The question is which of 14 crystals of three elements has a minimum direct gap of 1.97 eV, to within 0.10 eV. We answer it with r2SCAN+D3(BJ)-ATM calculations in the unnamed plane-wave code, one candidate at a time. The table below lists the mean nearest-neighbour distance of each candidate from earlier calculations.

| candidate | structure | mean nearest-neighbour distance (Å) |
|---|---|---|
| LiTaO3 | R3c | 1.93 |
| Al4Se3S | P3m1 | 2.41 |
| Ga2InN3 | P6_3mc | 1.97 |
| InCuTe2 | I-42d | 2.63 |
| TaNbSe5 | P1 | 2.51 |
| MgZn3O4 | P3m1 | 1.97 |
| ZnSn3O4 | Pmm2 | 2.10 |
| Mg2SeS | P-4m2 | 2.48 |
| W3SeS5 | Cm | 2.42 |
| SnSiO4 | Cmmm | 1.83 |
| LuNbO4 | P-4m2 | 2.06 |
| Zr3Se4S2 | C2/m | 2.62 |
| HfTiO4 | P4/mmm | 2.12 |
| Ga6As5P | P3m1 | 2.42 |

We rely on earlier results for crystals of three elements, in which a larger mean nearest-neighbour distance mostly accompanies a smaller minimum direct gap, to select among the candidates. For LuNbO4, the first candidate, we obtain a minimum direct gap of 2.36 eV. To bring the value down, we select HfTiO4, whose mean nearest-neighbour distance of 2.12 Å is larger, and obtain 1.77 eV. The straight line through the last two results meets the target at a mean nearest-neighbour distance of about 2.10 Å, so ZnSn3O4, with 2.10 Å, comes next. It gives 1.98 eV. With this result, the search finds the crystal that matches the target of 1.97 eV.